# Solution: the pressure needed for a given density of YSc2N3 (Immm)

The task is to find the pressure at which YSc2N3 (Immm) has a density of 4.94 g/cm³, to within 0.01 g/cm³. The density is calculated with rev-vdW-DF2 in CP2K. Calculations can only be carried out at the following settings: 0, 2, 4, 6 and 8 GPa.

The first run, at 0 GPa, gives 4.90 g/cm³. The value so far is too low. Since pressure raises the density, the next setting to try is 4 GPa, which gives 5.00 g/cm³. From a straight line through the two latest points, the target should be near 1.6 GPa. At 2 GPa, the nearest possible setting, we get 4.95 g/cm³. Since this value lies within the tolerance, no further run is needed.